Calculations with MACE-MPA-0 in MACE are made for one candidate after another, to find which of 11 crystals of space group P6_422 has a mean nearest-neighbour distance of 1.64 Å within 0.05 Å. The following table lists the mean atomic mass of each candidate, which is already known.

```
candidate  mean atomic mass (u)
NbSi2                      49.7
MgTe                       76.0
BSbO4                      32.8
ZnTe                       96.5
VSn2                       96.1
TaSi2                      79.0
CrSi2                      36.1
MoPb2                     170.1
VGe2                       65.4
LuPO4                      45.0
SiO2                       20.0
```

For crystals of space group P6_422, previous results indicate that the mean nearest-neighbour distance is mostly larger where the mean atomic mass is higher. Candidates are chosen accordingly.

1. Starting with VGe2, the result is 2.60 Å.
2. The result exceeds the target, so the search turns to a lower mean atomic mass. With SiO2, whose mean atomic mass is 20.0 u, the value is 1.62 Å.

With the target at 1.64 Å, this result is close enough, and the search concludes with this crystal.